Which of 13 crystals of four elements has a net spin moment per atom of 1.87 μB, within 0.07 μB? The net spin moment per atom is calculated for one candidate at a time with r2SCAN in the unnamed plane-wave code. Structural relaxation had been carried out earlier with PBE.

The density of states near the Fermi level of each candidate is known from earlier calculations and is listed below.

```
candidate           DOS within 0.2 eV of the Fermi level (states/eV per atom)
FeCuSeO (P3m1)                                                           0.46
GdCdHgPt (F-43m)                                                         0.54
Ba2MnHgS4 (P4/mmm)                                                       0.21
CoNiPdPt (Pmmm)                                                          0.95
Sr2MgReO6 (Fm-3m)                                                        0.33
BaHfFe2O6 (P4/mmm)                                                       0.43
Fe2Co2Ni3Pt (P4mm)                                                       0.55
MnFeCo2Ni4 (Pmm2)                                                        0.68
Fe3CoNiPt (Amm2)                                                         0.87
CsLiCuF4 (P4/mmm)                                                        0.10
GaTlCo4Re2 (R-3m)                                                        0.93
TaCrMoC3 (P3m1)                                                          0.44
KLaCr2O6 (P4/mmm)                                                        0.39
```

Earlier results for crystals of four elements show that those with a higher density of states near the Fermi level mostly have a larger net spin moment per atom. This guides the choice of candidate.

1. Starting with BaHfFe2O6, one obtains 0.78 μB.
2. With the result below the target, Fe3CoNiPt follows, having a density of states near the Fermi level of 0.87 states/eV per atom, which is higher. Its result is 1.93 μB.

With the target of 1.87 μB met within the tolerance, the search ends here, after two runs, with this crystal.